### Finding the pressure at which FeS2 (Pa-3) reaches a target longitudinal speed of sound

The question: at which pressure does the longitudinal speed of sound of FeS2 (Pa-3) reach 9.285 km/s, within 0.050 km/s? We answer it with PBEsol calculations in VASP. Only 0, 5, 10, 15 and 20 GPa can be used as settings.

The first run is at 5 GPa. It gives 8.839 km/s. This is too low. One run does not show which way to go. So a second run is made at 0 GPa. It gives 8.554 km/s.

From the last two runs, a linear estimate gives about 12.8 GPa. The closest setting we can use is 15 GPa. This gives 9.319 km/s. The tolerance is met, and no further run is needed.